### Which biaxial strain in the (0001) plane brings Ga4As3P (R3m) to the desired density

I looked for the biaxial strain in the (0001) plane at which Ga4As3P (R3m) has a density of 4.756 g/cm³, allowing 0.006 g/cm³ either way, using PBE in VASP. Only the settings -0.5, 0, +0.5 and +1 % can be run, and no values in between.

A first run at 0 % gave a value of 4.827 g/cm³.

It is known that stretching a crystal usually lowers its density. As the value was too high, the next run used +0.5 %, and the result was 4.789 g/cm³.

A linear estimate based on the last two runs gives about +0.93 %, so I took the nearest available setting, +1 %. It gave 4.752 g/cm³.

As this is within the tolerance, no further runs were needed. The search took three runs in total.